This search looked for a crystal among 9 crystals of space group P-6m2 with a band gap of 2.69 eV, within 0.06 eV. The band gap was computed one candidate at a time, with PBE0@PBE in GPAW. The atomic positions and cell shapes came from an earlier relaxation with r2SCAN+D3(BJ). The table below gives the mean atomic mass of every candidate, which was known before the search.

| candidate | mean atomic mass (u) |
|---|---|
| InSe | 96.9 |
| Ga2SeS | 62.6 |
| GaSe | 74.3 |
| MoSnS4 | 57.1 |
| AlSe | 53.0 |
| In2SeS | 85.2 |
| Ga4Te3Se | 92.6 |
| WMoS4 | 68.0 |
| Al2SeS | 41.2 |

Since earlier results for crystals of space group P-6m2 mostly paired a higher mean atomic mass with a smaller band gap, this was used to decide which candidate to try.

1. The search began with InSe. Its band gap came out as 1.70 eV.
2. Because the result was too low, the search turned to a lower mean atomic mass. Ga2SeS, with a mean atomic mass of 62.6 u, gave 2.72 eV.

This was the crystal that was being looked for, so the search ended.